### Pressure as a handle on the lattice parameter c of GaIn5As3N3 (P3m1)

For GaIn5As3N3 (P3m1), we want the pressure that gives a lattice parameter c of 18.35 Å within 0.04 Å. Calculations with PBEsol in VASP 6.6.1 settle this. Runs are possible only at the following settings: 0, 5, 10 and 20 GPa.

We start at 0 GPa and obtain 19.08 Å.
The current result is too high. We know that pressure usually shortens the lattice parameters, so we move to 5 GPa, and the value there is 18.84 Å.
From the last two runs, a linear estimate places the target at about 15.2 GPa. At 20 GPa, the nearest available setting, we obtain 18.35 Å.
The result lies within the tolerance, and the search is done after three runs.